### ZrTi3Si2Ge2 (Pm): adjusting pressure to reach a prescribed volume per atom

This search seeks the pressure for which ZrTi3Si2Ge2 (Pm) has a volume per atom of 14.961 Å³, with a tolerance of 0.070 Å³. Each run is an r2SCAN calculation performed in VASP 6.6.1. Calculations are available only at the following settings: 0, 4, 8, 12 and 16 GPa.

A first calculation is made at 0 GPa and returns 16.124 Å³. So far the value is too high. It is known that pressure lowers the volume per atom. The search therefore moves to 4 GPa, and the result is 15.699 Å³. The last two results, joined by a straight line, point to about 10.9 GPa. Calculation at the nearest available setting, 12 GPa, returns 14.990 Å³. With this result inside the tolerance, the search is complete after three runs.

The table that follows lists each of the runs described above, ordered as they were performed.

```
pressure (GPa)	volume per atom (Å³)
0	16.124
4	15.699
12	14.990
```